Adjustment of strain along [001] under uniaxial stress to a target volume per atom in BaCuF4 (Cmc2_1)

The question is at which strain along [001] under uniaxial stress the volume per atom of BaCuF4 (Cmc2_1) reaches 13.911 Å³, within 0.006 Å³. It is answered by calculations with PBEsol in VASP 6.6.1. At settings other than -3, -2, -1 and 0 %, no runs could be done.

The first run, at 0 %, gives 14.037 Å³. The current result is too high, and stretching a crystal usually gives it more volume. This fixes the side on which the next setting is chosen. At -2 % the calculation gives 13.947 Å³. Drawing a straight line through the two most recent results gives an estimate of about -2.8 %. At the nearest available setting, -3 %, the value is 13.914 Å³. The result 13.914 Å³ at -3 % lies within the tolerance. The search ends after three runs.